I used RPBE in Quantum ESPRESSO to find which of 14 crystals that contain silicon reaches a minimum direct gap of 4.96 eV. The tolerance was 0.20 eV, and each run covered one candidate. The crystal structures had been relaxed beforehand with PBE, a different method from the one used here.

For all candidates, the mean atomic mass is known beforehand:

```
candidate  structure  mean atomic mass (u)
Si3SnO8         P3m1                    28
HfSiO4          R-3m                    45
SiGeO4            Cc                    27
MgSiO3          C2/c                    20
SiO2        P4_12_12                    20
HfSiO4          Ima2                    45
SnSiO4            Cc                    35
ZnSiO3          C2/m                    28
Si3Ge3N8          R3                    30
SrSc2Si2        P4mm                    47
Zr2HfSiO8       Cmm2                    43
ZrSi3O8         C2/m                    25
SiGe        wurtzite                    50
SiGeO4        P2_1/c                    27
```

Among crystals that contain silicon, a higher mean atomic mass mostly goes with a smaller minimum direct gap. That is what earlier results show. It guided my choice here.

HfSiO4 (R-3m) came first. Its minimum direct gap is 3.89 eV.

That is too low. So the next candidate has a lower mean atomic mass: Zr2HfSiO8, at 43 u. It gives 2.68 eV.

With Zr2HfSiO8, the rule of thumb failed. Other factors besides mean atomic mass matter here. Since the value was too low, the next candidate had a lower mean atomic mass. This was SiGeO4 (Cc), with a mean atomic mass of 27 u, and it gave 4.30 eV.

This falls short. MgSiO3 has a lower mean atomic mass, 20 u, so I tried it next. It gives 4.99 eV.

That settles it, after four runs in total.